For GeS2 (P4_2/nmc), I searched for the share of Ge replaced by Si that gives a volume per atom of 21.11 Å³ within 0.07 Å³, using calculations with r2SCAN+D3(BJ) in the unnamed code. The settings available to me were 0, 25, 50, 75 and 100 %, and no others.

My first run, at 100 %, gave 20.78 Å³. I began with the extreme setting, but the value it gave was too low. All remaining settings lay on one side of it. With 50 % I obtained 21.50 Å³. I drew a straight line through my last two results, which crosses the target near 77 %. The nearest setting available was 75 %, giving 21.14 Å³. Because this result is within the tolerance of the target, I did not need any further runs.